Out of 9 crystals that contain tellurium, I looked for one with an effective electron mass of 0.042 mₑ, within 0.010 mₑ. Each candidate was calculated in turn using PBE in FLEUR. The geometries come from an earlier relaxation with PBEsol.

For each of the candidates, the minimum direct gap is known from previous calculations. These values are given below.

| candidate | minimum direct gap (eV) |
|---|---|
| K2Te (antifluorite) | 2.3 |
| Zn2HgTe3 (P6_3mc) | 0.3 |
| Na2Te (antifluorite) | 2.1 |
| LaMg2Te3F (P-6m2) | 1.4 |
| NaPTeSe (R3m) | 1.0 |
| NaAsTeSe (R3m) | 1.2 |
| CdPbTe2 (R3m) | 1.4 |
| MgCd2Te3 (P3m1) | 1.1 |
| PbTe (rock salt) | 0.7 |

Among crystals that contain tellurium, previous results show that the effective electron mass is mostly larger where the minimum direct gap is larger, so the choice was guided by the minimum direct gap. The first candidate is K2Te, and its effective electron mass comes out as 0.301 mₑ. Since the result is too high, I moved to NaPTeSe, whose minimum direct gap is smaller at 1.0 eV, and this gives 0.136 mₑ. Based on a straight line through the last two results, the minimum direct gap needed is about 0.3 eV. The closest remaining candidate is Zn2HgTe3 (0.3 eV), giving 0.041 mₑ. This lies close enough to the target of 0.042 mₑ, so the search ended with this crystal after three runs.